Biaxial strain in the (110) plane required for a given band gap of BaO2 (I4/mmm)

At which biaxial strain in the (110) plane does the band gap of BaO2 (I4/mmm) equal 5.51 eV, within 0.01 eV? GLLB-SC calculations in GPAW are used to answer this. Structural relaxation had been carried out beforehand with PBE. Runs are available at -2, -1, 0, +1 and +2 % and at no intermediate or further settings.

A first run at 0 % results in 5.56 eV.

Because the value is too high and one point does not give the direction, the next run is at +2 %. The result is 5.60 eV.

From the last two runs, a linear estimate gives roughly -2.5 %. The next run is therefore at -2 %, the nearest possible setting, and gives 5.47 eV.

The straight line through the two most recent results crosses the target at about -0.8 %. At -1 %, the nearest setting available, the result is 5.51 eV.

This meets the target within the tolerance. The search stops here, with four runs made in total.

The table below lists all runs described above in the order in which they were carried out.

<table>
<tr><th>strain (%)</th><th>band gap (eV)</th></tr>
<tr><td>0</td><td>5.56</td></tr>
<tr><td>2</td><td>5.60</td></tr>
<tr><td>-2</td><td>5.47</td></tr>
<tr><td>-1</td><td>5.51</td></tr>
</table>